At what biaxial strain in the (001) plane does the volume per atom of TiMoN2 (Imm2) reach 9.520 Å³, to within 0.020 Å³? In this example we answer that question with PBE calculations in VASP. Only the following settings are available for the runs: -2.4, -1.6, -0.8 and 0 %.

We begin at −0.8 %, which gives 9.766 Å³.

With the value currently too high, we can use the fact that stretching a crystal usually gives it more volume. This points us to −2.4 %, which gives 9.527 Å³.

This is within the tolerance, so the search ends here.